The question here is at which thickness of a film with (010) faces the mean nearest-neighbour distance of NbMo (Cmmm) reaches 2.7288 Å, within 0.0030 Å, and we answer it with PBEsol calculations in GPAW. Keep in mind, though, that runs are possible at 4.5, 9.1, 13.6 and 18.2 Å and nowhere in between.

We start at 4.5 Å, which gives 2.6392 Å. An extreme setting was tried first, and its value is too low. The search therefore moves to the remaining side, starting with 13.6 Å, which yields 2.7209 Å. The last step helped but fell short, so the next run is at 18.2 Å, further along. It gives 2.7278 Å. So we have hit the target of 2.7288 Å within the tolerance, and it took three runs in total.